For Mg2ZnO3 (P-3m1), we seek the strain along [0001] under uniaxial stress at which the static permittivity comes to 14.79 within 0.07, using PBE calculations in the unnamed plane-wave code. Calculations are available only at -3.6, -2.4, -1.2 and 0 %, so the answer must be chosen from these settings.

At −2.4 %, the starting point, the result is 15.18. With the value above the target and no slope available from one run, a second run is made at −1.2 %, giving 15.68. From a linear estimate based on the last two runs, the target should lie near −3.3 %. The run at −3.6 %, the nearest available setting, gives 14.78. The result is within the tolerance, which ends the search after three runs.